We search for the biaxial strain in the (001) plane that brings the minimum direct gap of LaAlO3 (cubic perovskite) to 3.25 eV ± 0.02 eV, using LDA in the unnamed code. The accessible settings are limited to 0, +0.75, +1.5 and +2.25 %.

We start at +0.75 % and obtain 3.46 eV.

The value is too high, but a single point gives no direction. At +2.25 % the result is 3.25 eV.

With the result this close to 3.25 eV, within the tolerance, no further runs are needed. The search took two runs.